Which of the crystals of space group Pm-3m that contain bismuth comes closest to the wanted lattice parameter a

Candidates from a set of 12 crystals of space group Pm-3m that contain bismuth are calculated in turn, with PBE in VASP 6.6.1, until one has a lattice parameter a within 0.0600 Å of 5.9620 Å. The table gives the known mean atomic mass for every candidate.

| candidate | mean atomic mass (u) |
|---|---|
| Tl3BiO4 | 110.76 |
| BiO4 | 54.60 |
| PrBi3H | 153.77 |
| CaCr3Bi | 81.01 |
| Na3AuBi | 94.98 |
| Pb3Bi2 | 207.91 |
| Zn3BiO | 84.22 |
| Al3BiO3 | 48.27 |
| InBi3O | 151.55 |
| CdBi3O | 151.07 |
| BBi4N3 | 111.09 |
| NaHf3NbBi3 | 159.79 |

Previous results for crystals of space group Pm-3m that contain bismuth relate the two properties. Those with a higher mean atomic mass mostly have a larger lattice parameter a, and this directs the choice. The first candidate is Na3AuBi. Its lattice parameter a comes out as 5.4702 Å. The result falls short of the target. The next candidate should have a higher mean atomic mass, and CdBi3O, at 151.07 u, is chosen. It yields 5.0058 Å. The value for CdBi3O went against the rule of thumb, away from the target. This shows that the mean atomic mass does not account for everything. The search carries on. A value below the target calls for a higher mean atomic mass. The choice is Pb3Bi2, whose mean atomic mass is 207.91 u, and its result is 6.0542 Å. Since the value is too high, the search moves to a lower mean atomic mass. NaHf3NbBi3, with 159.79 u, gives 5.9465 Å. This crystal fulfils the condition. The search ends after four runs.